The task is to find a crystal with a formation energy of −3.56 eV/atom, within 0.10 eV/atom, among 12 crystals that contain titanium. Calculations run one by one with r2SCAN in the unnamed code.

The following table gives the mean nearest-neighbour distance of each candidate. All values come from earlier calculations.

| candidate | structure | mean nearest-neighbour distance (Å) |
|---|---|---|
| Zr2HfTiO8 | P2/m | 2.037 |
| TiPbN2 | P-6m2 | 2.207 |
| Ti3Ag | Cu3Au type | 2.884 |
| K2TiF6 | P-3m1 | 2.076 |
| BaTi2PbO6 | P4/mmm | 2.138 |
| Ti3N2 | R-3m | 2.089 |
| Ti2AlPt2P | R3m | 2.535 |
| TiRu | CsCl type | 2.656 |
| TiNb2Si6 | C222 | 2.564 |
| Hf2TiTaSi4 | Pmm2 | 2.649 |
| Ti2In | P6_3/mmc | 2.770 |
| TiSi2O6 | C222 | 1.635 |

The search relies on earlier results for crystals that contain titanium. In these, the formation energy is mostly higher where the mean nearest-neighbour distance is larger. The search starts with TiRu, which gives −0.85 eV/atom. That is too high. Next comes a crystal with a smaller mean nearest-neighbour distance: K2TiF6, at 2.076 Å. It gives −3.53 eV/atom. This crystal fits. The search is complete after two runs.